Searching crystals of space group Pnnm for a chosen bulk modulus

The aim is to find, among 10 crystals of space group Pnnm, a crystal with a bulk modulus of 110 GPa, allowing 7 GPa. Calculations with PBEsol in VASP 6.6.1 are done for one candidate after another. Earlier calculations give the mean nearest-neighbour distance of each candidate, as listed in the following table.

| candidate | mean nearest-neighbour distance (Å) |
|---|---|
| CoSe2 | 2.3542 |
| RuP2 | 2.2704 |
| Co2C | 1.8783 |
| InSe | 2.6458 |
| CaI2 | 3.0916 |
| RuBi2 | 2.7012 |
| OsS2 | 2.3171 |
| OsSe2 | 2.4488 |
| AlGaCu2O4 | 1.8737 |
| CoTe2 | 2.5370 |

For crystals of space group Pnnm, earlier results indicate that the bulk modulus is mostly lower where the mean nearest-neighbour distance is larger. This relation helps in choosing which candidate to try.

A first calculation on OsSe2 yields 163 GPa.

Being above the target, this result leads us to RuBi2, which has a larger mean nearest-neighbour distance of 2.7012 Å. The calculation returns 106 GPa.

Since this result falls within the tolerance, this is the crystal that was sought, found after two runs.